### Finding the right biaxial strain in the (010) plane for a chosen mean nearest-neighbour distance in Si2GeO6 (C222)

At which biaxial strain in the (010) plane does the mean nearest-neighbour distance of Si2GeO6 (C222) reach 1.6358 Å, within 0.0008 Å? Calculations with PBE+D3(BJ) in CP2K 2026.2 can answer this. Runs were possible at a fixed set of settings only. These were -2, -1, 0, +1 and +2 %.

The search begins at 0 %, with a result of 1.6322 Å. The search tries +2 % next and gets 1.6406 Å. The reason for this choice is simple. The value was too low, and stretching a crystal usually moves its atoms apart. Draw a straight line through the last two points. It reaches the target near +0.9 %. At +1 %, the nearest option, the result is 1.6362 Å. The value is within the tolerance. No further runs are needed.